**Matching a wanted volume per atom in Hf5CuSn3 (P6_3/mcm) by changing the biaxial strain in the (0001) plane**

I search for the biaxial strain in the (0001) plane that gives Hf5CuSn3 (P6_3/mcm) a volume per atom of 20.51 Å³, within 0.04 Å³. The runs use PBEsol in the unnamed plane-wave code. I can run the calculations at -1, 0, +1 and +2 % and at no other settings.

At 0 %, the first run comes out at 19.92 Å³.

So far the value comes out too low. I choose +2 % next because stretching a crystal usually gives it more volume, and it gives 20.51 Å³.

That is within the tolerance, and the search stops here.